This section seeks the strain along [001] under uniaxial stress for which HfS3 (P2_1/m) attains a density of 5.750 g/cm³, allowing a deviation of 0.006 g/cm³. The density is calculated with PBE+D3(BJ) using VASP. Runs were possible at -3, -2, -1 and 0 % only, and the discussion below is confined to these settings.

At −3 %, the initial calculation yields a value of 5.873 g/cm³. At −1 %, the calculation gives 5.790 g/cm³. This setting was selected because the preceding value was too high and because stretching a crystal usually lowers its density. A linear estimate based on the last two runs places the target near 0.0 %. The closest setting that can be used is 0 %, and there the result is 5.747 g/cm³. This lies within the tolerance, and the search therefore ends after three runs.